## Determination of the strain along [0001] under uniaxial stress that gives Sc (hcp) a specified mean nearest-neighbour distance

For Sc (hcp), the strain along [0001] under uniaxial stress is varied until the calculated mean nearest-neighbour distance equals 3.113 Å within 0.004 Å. All runs use PBEsol in VASP 6.6.1. Only the following settings can be evaluated: -4.5, -3, -1.5 and 0 %.

An initial run is made at 0 % and gives 3.168 Å. The value so far is too high. Since stretching a crystal usually moves its atoms apart, the next run uses -3 %, which gives 3.114 Å. The result is close enough to the target, and the search stops after two runs.